The task is to pick, from 11 crystals that contain caesium, a crystal with a formation energy of −1.64 eV/atom within 0.10 eV/atom. We calculate the formation energy with LDA in GPAW, one candidate at a time.

For each candidate the volume per atom is already known from earlier calculations. These values are collected below.

| candidate | volume per atom (Å³) |
|---|---|
| CsKO (half-Heusler) | 23.8 |
| Cs2CdHgCl6 (Fm-3m) | 27.3 |
| Cs2TlBiF6 (Fm-3m) | 21.6 |
| Cs4Ba3Na5 (Amm2) | 55.7 |
| CsAlS2 (Fd-3m) | 31.4 |
| Cs2Pb2Br3Cl3 (Cm) | 36.2 |
| Cs4BaNa7 (P-3m1) | 50.8 |
| CsLaS2 (R-3m) | 30.6 |
| Cs4Ba5Na3 (Amm2) | 60.2 |
| CsCl (CsCl type) | 31.2 |
| Cs2InTlF6 (Fm-3m) | 19.5 |

In earlier results for crystals that contain caesium, the volume per atom and the formation energy mostly rise together, those with a larger volume per atom having a higher formation energy. We follow this trend in choosing.

The search opens with Cs2InTlF6, whose formation energy is −2.68 eV/atom.

That falls short, so a crystal with a larger volume per atom is next. For CsAlS2, with a volume per atom of 31.4 Å³, we find −1.16 eV/atom.

Following a straight line through the previous two results leads to a volume per atom of about 27.6 Å³, so the next candidate is Cs2CdHgCl6, at 27.3 Å³. It gives −1.55 eV/atom.

This crystal is the one we were looking for, found after three runs.